At what pressure is the lattice parameter a of MoTe4Br (P-1) equal to 6.72 Å, within 0.01 Å? We answer with r2SCAN+D3(BJ) runs in VASP 6.6.1. The search is restricted to 0, 1, 2 and 4 GPa, since no other settings can be run.

A first run at 0 GPa yields 6.85 Å. Because pressure usually shortens the lattice parameters, a result that is too high calls for 2 GPa next. It gives 6.78 Å. Drawing a straight line through the last two points puts the target near 3.7 GPa. We run the nearest setting, 4 GPa, and get 6.72 Å. This is within the tolerance, and the search stops here, after three runs.